Here the task is to find which biaxial strain in the (11-20) plane gives MgZn2Te3 (P3m1) a density of 4.77 g/cm³, within 0.01 g/cm³, and PET-OMat-S calculations in UPET 0.3.1 do the work. Keep in mind, though, that runs are possible at -1.6, -0.8, 0, +0.8 and +1.6 % and nowhere in between.

Our opening run at +0.8 % yields 4.73 g/cm³. The value so far is too low, and since stretching a crystal usually lowers its density, the next setting to try is -0.8 %, which gives 4.81 g/cm³.

Following a straight line through the last two results lands us near 0.00 %. Running at the closest setting, 0 %, we get 4.77 g/cm³. That is close enough, and with three runs made the search is finished.